We search 10 crystals that contain sodium for a bulk modulus of 138 GPa, within 1 GPa. The calculations use PET-OMat-S in UPET. One candidate is done at a time. From earlier calculations, the mean nearest-neighbour distance is known for every candidate. It is listed below.

| candidate | mean nearest-neighbour distance (Å) |
|---|---|
| Na2InTl (F-43m) | 3.28 |
| Na3BSe3 (C2/c) | 2.40 |
| NaCl (rock salt) | 2.85 |
| NaLi2LaP2 (P-3m1) | 2.69 |
| Na2Al2SiGe (P4mm) | 2.78 |
| Na2PbPN (P4/mmm) | 2.51 |
| NaCuCl2 (P4/mmm) | 2.67 |
| Na3Sb (P6_3/mmc) | 3.14 |
| Na6SiTe (P-6m2) | 2.97 |
| NaNbO2 (P6_3/mmc) | 2.23 |

Earlier data on crystals that contain sodium help here. Those with a larger mean nearest-neighbour distance tend to have a lower bulk modulus. So the mean nearest-neighbour distance points to the next candidate.

First candidate: Na3BSe3, giving 16 GPa.

Too low. Next comes a crystal with a smaller mean nearest-neighbour distance, NaNbO2 (2.23 Å). Result: 137 GPa.

The tolerance is met, so this is the crystal we wanted.